Here the task is to find which biaxial strain in the (001) plane gives NaIn (Fd-3m) a volume per atom of 24.344 Å³, within 0.040 Å³, and PBEsol calculations in the unnamed code do the work. What we have to work with is a fixed set of settings, namely -1.2, 0, +1.2 and +2.4 %.

We start at 0 %, which gives 24.433 Å³. What we have so far is too high. Physics helps here: stretching a crystal usually gives it more volume. Following that, the next setting is -1.2 %, and it gives 24.242 Å³. So -1.2 % and 0 % sit next to each other in the list of settings, and the target, 24.344 Å³, falls between their results, yet neither is close enough. The best we can do is 0 %, which gives 24.433 Å³. Drawing a straight line between the two results, the target would be reached at about -0.6 %.